Candidates with a given minimum direct gap from crystals that contain zirconium

For 17 crystals that contain zirconium, the question is which one has a minimum direct gap of 4.4 eV, give or take 0.1 eV. The minimum direct gap of each candidate is calculated in turn with optB88-vdW in VASP. The geometries come from an earlier relaxation with r2SCAN.

The following table lists the known mean atomic mass of each candidate.

\begin{tabular}{lrr}
\hline
candidate & structure & mean atomic mass (u) \\
\hline
ZrHf2SnSe8 & I-42m & 99.9 \\
ZrGeO4 & I4\_1/a & 38.0 \\
BaSrZr2O6 & P4/mmm & 50.3 \\
ZrSiO4 & P321 & 30.6 \\
ZrSi3Ge2N8 & Cc & 30.9 \\
Ba3ZrTi2O9 & Pmm2 & 49.5 \\
BaSrZr2O6 & Pmm2 & 50.3 \\
ZrHfSe4 & P2\_1/m & 97.6 \\
Zr4NiPt3Ge4 & R3m & 108.3 \\
ZrHf3O8 & P-4m2 & 62.9 \\
MgZrTiO5 & Cmc2\_1 & 30.4 \\
ZrHfPb2O6 & P4/mmm & 78.0 \\
ZrHfO4 & Pc & 55.6 \\
LaZrNO2 & I2\_12\_12\_1 & 55.2 \\
Zr2HfPb3Se9 & P3m1 & 112.9 \\
ZrHf2SnO8 & I-42m & 57.9 \\
KLaZr2O6 & I-42m & 45.6 \\
\hline
\end{tabular}

Guided by earlier results for crystals that contain zirconium, the search assumes that a higher mean atomic mass mostly means a smaller minimum direct gap. The first candidate is Zr4NiPt3Ge4, and its minimum direct gap comes out as 1.3 eV. That is too low, so a crystal with a lower mean atomic mass comes next: KLaZr2O6, with 45.6 u. It gives 3.8 eV. The last two results, joined by a straight line, point to a mean atomic mass near 30.6 u. Next is ZrSiO4, whose mean atomic mass of 30.6 u is the closest remaining. The result is 4.4 eV. With this result, the search has found its crystal.